### Y2SiGeO7 (Cm): finding the biaxial strain in the (001) plane that gives the wanted band gap

At what biaxial strain in the (001) plane does the band gap of Y2SiGeO7 (Cm) reach 4.55 eV, within 0.01 eV? We answer this with WC calculations in SIESTA 5.4.2. The crystal structures were relaxed beforehand with a different method, PBEsol. Keep the available settings in mind. They are -1, 0, +1 and +2 %, and nothing in between.

At 0 %, the first run gives 4.48 eV.

That is too low. One run does not tell us which way to go, so we try a second setting, +2 %. It gives 4.30 eV.

A straight line through the last two points meets the target at roughly -0.8 %. So we try -1 % next. The result is 4.55 eV.

That falls within the tolerance. We are done after three runs.